Finding the biaxial strain in the (001) plane that gives Si2Ge4SnPb (I-4) a target in-plane stress

The task is to find the biaxial strain in the (001) plane at which the in-plane stress of Si2Ge4SnPb (I-4) reaches −1.1 GPa, within 0.2 GPa. Each run is a PBEsol calculation in VASP 6.6.1. The set of permitted settings is limited to -2, -1, +1 and +2 %.

The search starts at +2 %, where the result is 1.8 GPa.

−1 % is chosen next because the value is too high and more stretching needs more tensile stress. The calculation returns −1.1 GPa. With this result inside the tolerance, the workflow finishes after two runs.